# Finding the pressure that gives GeC (P6_3/mmc) the wanted lattice parameter a

So here's the problem: for GeC (P6_3/mmc), what pressure gives a lattice parameter a of 3.1713 Å, to within 0.0004 Å? We'll work it out with LDA calculations in CP2K 2026.2. The set of possible runs is limited to 0, 0.5, 1, 1.5 and 2 GPa.

Starting at 2 GPa, the result is 3.1626 Å. The value so far is too low. We know that pressure usually shortens the lattice parameters, so the next setting should lie on the side that corrects this. That points to 1 GPa, which gives 3.1667 Å.

If we draw a straight line through the last two runs, it reaches the target at about -0.12 GPa. The nearest setting we can use is 0 GPa, and that gives 3.1710 Å. This is close enough to the target of 3.1713 Å, and we can stop.